**Finding the strain along [110] under uniaxial stress that gives MgSnTeSe (P4/mmm) the volume per atom we want**

This example shows how to search for the strain along [110] under uniaxial stress that brings the volume per atom of MgSnTeSe (P4/mmm) to 27.259 Å³, within 0.030 Å³. Each run is a PET-OMat-S calculation in UPET 0.3.1. Each calculation has to use one of the settings listed here: -1.5, -0.75, 0, +0.75 and +1.5 %.

The first run, at 0 %, gives 27.425 Å³.

So far the value is too high. Since stretching a crystal usually gives it more volume, the next setting to try is -0.75 %, which gives 27.276 Å³.

This is within the tolerance, so the search ends here.